This search looks among 12 crystals of three elements for a maximum zone-centre phonon frequency without LO shift of 297.3 cm⁻¹ within 20.0 cm⁻¹. Each candidate is calculated in turn with MACE-MPA-0 in MACE.

For all candidates the mean atomic mass is known in advance, as the table shows.

| candidate | mean atomic mass (u) |
|---|---|
| Fe3Mo3Sn2 (P-6m2) | 86.6 |
| CoAgRu2 (Pmmm) | 92.2 |
| HfPt7Si8 (Pm) | 110.5 |
| Mn3Ni8Pt (C2/m) | 69.1 |
| La2Cd3Pt3 (Amm2) | 150.0 |
| Co3Ag2Ru (P3m1) | 82.3 |
| HfVNi6 (P-6m2) | 72.7 |
| BaPd2P2 (I4/mmm) | 82.4 |
| VGaC2 (R3m) | 36.2 |
| InHgO2 (P6_3/mmc) | 86.9 |
| BaLi2O2 (I4_1/amd) | 36.6 |
| CoPdSi4 (I4_1/amd) | 46.3 |

For crystals of three elements, earlier results indicate that maximum zone-centre phonon frequency without LO shift mostly falls where mean atomic mass is higher. The search uses this to pick candidates.

The first candidate is Co3Ag2Ru, with a maximum zone-centre phonon frequency without LO shift of 242.9 cm⁻¹. The value lies below the target. A candidate with a lower mean atomic mass is needed. HfVNi6, at 72.7 u, gives 247.4 cm⁻¹. Too low. Next is CoPdSi4, whose mean atomic mass of 46.3 u is lower, with a result of 362.6 cm⁻¹. Joining the last two results by a straight line gives a mean atomic mass of about 61.3 u. Mn3Ni8Pt, with 69.1 u, is nearest among those left and yields 282.7 cm⁻¹. After four runs, Mn3Ni8Pt gives 282.7 cm⁻¹, which is close enough to 297.3 cm⁻¹.